For Ba2ZrTiO6 (P4/mmm), the strain along [001] under uniaxial stress is varied until the volume per atom equals 14.10 Å³ within 0.01 Å³. Each run is an r2SCAN calculation in VASP 6.6.1. Only the settings 0, +1, +2 and +3 % can be run.

Starting at 0 %, the calculation gives 13.87 Å³. Status: too low. Because stretching a crystal usually gives it more volume, the search moves to +1 %, which yields 13.94 Å³.

By a linear estimate, the target lies at about +3.3 %. Running at the nearest available setting, +3 %, gives 14.10 Å³. The target of 14.10 Å³ is met within tolerance, and the search stops here.